### Tuning the density of HfGaAu (P-6m2) by biaxial strain in the (0001) plane

This memo reports a search for the biaxial strain in the (0001) plane at which HfGaAu (P-6m2) has a density of 13.358 g/cm³, to within 0.040 g/cm³. All runs use PBE in Quantum ESPRESSO. Only the following settings can be checked: 0, +1.5, +3 and +4.5 %.

A first calculation at 0 % returns 13.588 g/cm³.
Current result: too high. It is known that stretching a crystal usually lowers its density. That points to +1.5 %, which gives 13.367 g/cm³.
That is within tolerance of the target, so the search stops here.